The question is which biaxial strain in the (001) plane gives Cu2ZnSnSe4 (I-4) a mean nearest-neighbour distance of 2.439 Å, within 0.001 Å. It was answered by calculations with PBEsol in SIESTA 5.4.2. Calculations are available only at the following settings: -1, 0, +1 and +2 %.

The first run, at 0 %, gives 2.431 Å. The value so far is too low. Since stretching a crystal usually moves its atoms apart, the next setting to try is +1 %, which gives 2.436 Å.

A straight-line estimate through the last two runs lands at about +1.6 %. Since +2 % is the nearest available setting, that was run next, giving 2.441 Å. No setting reaches the target within the tolerance. The target of 2.439 Å lies between the results for +1 % and +2 %, which are neighbours, but neither is close enough. The nearer one is +2 %, with 2.441 Å. A straight line between the two results would hit the target at about +1.6 %.